### Finding a crystal with a target Young's modulus among crystals that contain oxygen

Among 14 crystals that contain oxygen, we look for a Young's modulus of 57.63 GPa, within 9.00 GPa, by computing one candidate at a time with PET-MAD-S 1.6+D3(BJ) in UPET 0.3.1.

Earlier calculations provide the volume per atom of each candidate, listed in the following table.

| candidate | volume per atom (Å³) |
|---|---|
| NaLiZrMoO6 (R3) | 11.52 |
| LiWAsO6 (Imma) | 13.14 |
| GeSnO4 (P-42_1m) | 10.58 |
| V2AuSbO7 (C2) | 14.28 |
| WMoO4 (P-3m1) | 11.61 |
| Al2SiO5 (Cmcm) | 9.14 |
| SnSiO4 (F-43m) | 22.11 |
| NaLiHfMoO6 (R3) | 11.39 |
| Li2VBiO6 (R3) | 10.14 |
| WO2 (P6_3/mmc) | 11.77 |
| Na2MoSnO6 (R-3) | 11.53 |
| Ti2SnPbO6 (I4mm) | 12.91 |
| Li2BiSbO6 (R3) | 10.75 |
| V4AlGaBi2O16 (P1) | 11.30 |

The choice of candidates follows a trend seen in earlier results for crystals that contain oxygen. In these, a larger volume per atom usually comes with a lower Young's modulus. NaLiHfMoO6 comes first, with a calculated Young's modulus of 146.07 GPa. The result lies above the target, which points to V2AuSbO7 with its larger volume per atom of 14.28 Å³. It yields 57.90 GPa. This crystal is therefore the one we look for, and the search ends.